## Finding the share of S replaced by Se at which Li2GeS3 (Cc) reaches a target lattice parameter b

Question: at which share of S replaced by Se does the lattice parameter b of Li2GeS3 (Cc) reach 12.026 Å, within 0.030 Å? Calculations with PBE in GPAW answer it. Runs are possible only at 0, 33.3, 66.7, 83.3 and 100 %.

The first run, at 83.3 %, gives 12.623 Å. This exceeds the target, but one result cannot say which way to move. A second run at 66.7 % gives 12.603 Å. The change points the right way but falls short. We continue to 33.3 % and get 12.323 Å.

The last step helped but did not go far enough. We push on to 0 %, which gives 12.010 Å. The result is close enough to the target of 12.026 Å. The search stops here. Between the runs, an interpolation puts exactly 12.026 Å at about 1.7 %.